# The pressure at which InCu2Ag (F-43m) reaches a target change in volume per atom

We search for the pressure that sets the change in volume per atom of InCu2Ag (F-43m) to -3.05 % within 0.20 %. Each run uses r2SCAN in the unnamed plane-wave code. Calculations are available only at 2, 4, 6 and 8 GPa.

At 2 GPa, the first calculation yields -1.66 %.

The opening run, at an extreme setting, returns too high a value. This leaves settings on one side only. With 4 GPa, the result is -3.14 %. The target, -3.05 %, is thus met within the tolerance. In total the search took two runs.